## Dependence of the Fermi velocity of CaHfAs2 (R-3m) on biaxial strain in the (0001) plane, with a search for a set value

At which biaxial strain in the (0001) plane the Fermi velocity of CaHfAs2 (R-3m) reaches 6.21 ×10⁵ m/s, within 0.02 ×10⁵ m/s, is determined below by a series of PBEsol calculations in VASP. The available runs are restricted to the settings -1, -0.5, 0, +0.5 and +1 %.

The first run, at 0 %, gives 6.40 ×10⁵ m/s. The result lies above the target. To establish the direction, a second calculation is carried out at -1 %, which yields 6.59 ×10⁵ m/s. A linear estimate from the last two runs places the target near +1.00 %. The closest setting available, +1 %, yields 6.20 ×10⁵ m/s. With this result the target of 6.21 ×10⁵ m/s is met within the tolerance, and the search ends.